Selecting from crystals that contain zirconium by formation energy

The task is to find, among 11 crystals that contain zirconium, a crystal with a formation energy of -1.810 eV/atom, within 0.050 eV/atom. Each candidate is calculated in turn with PBE in Quantum ESPRESSO 7.5. Earlier calculations give the mean nearest-neighbour distance of each candidate, listed below.

| candidate | mean nearest-neighbour distance (Å) |
|---|---|
| Zr2HfTiSe8 (P-4m2) | 2.6664 |
| ZrHfGe2O6 (P4/mmm) | 2.2270 |
| Zr2NbCN2 (Immm) | 2.2634 |
| Sr2ZrRuO6 (I4/m) | 2.1366 |
| Zr2TiN3 (P-3m1) | 2.2294 |
| Zr2HfVN4 (P4mm) | 2.1733 |
| Zr2HfTiN4 (P-6m2) | 2.2396 |
| ZrTi3S5O3 (Amm2) | 2.0810 |
| ZrTiNbN3 (Imm2) | 2.1777 |
| LiZrCuS3 (Cmcm) | 2.4107 |
| ZrTiSi2O8 (Pmm2) | 1.7422 |

For crystals that contain zirconium, earlier results suggest a simple guide: a larger mean nearest-neighbour distance usually comes with a higher formation energy.

The search begins with Zr2NbCN2, which gives -1.315 eV/atom. That is too high, so the next candidate should have a smaller mean nearest-neighbour distance: ZrTi3S5O3, with 2.0810 Å. It gives -1.830 eV/atom. That matches the target of -1.810 eV/atom, so this is the crystal we were looking for, found after two runs.